# Step by step: reaching a chosen volume per atom in Sb8Te3Se9 (Pm) by changing the strain along [010] under uniaxial stress

We want to find the strain along [010] under uniaxial stress at which Sb8Te3Se9 (Pm) has a volume per atom of 27.601 Å³, allowing 0.010 Å³ either way. Each run is a calculation with PBE+D3(BJ) in VASP. Runs are available at -1, -0.5, 0, +0.5 and +1 % and at no other settings.

Starting at 0 %, the calculation returns 27.652 Å³.

The result is too high, and stretching a crystal usually gives it more volume. Following that, we choose -0.5 % for the next run and obtain 27.607 Å³. This is close enough: -0.5 % gives 27.607 Å³, so the target of 27.601 Å³ is met after two runs.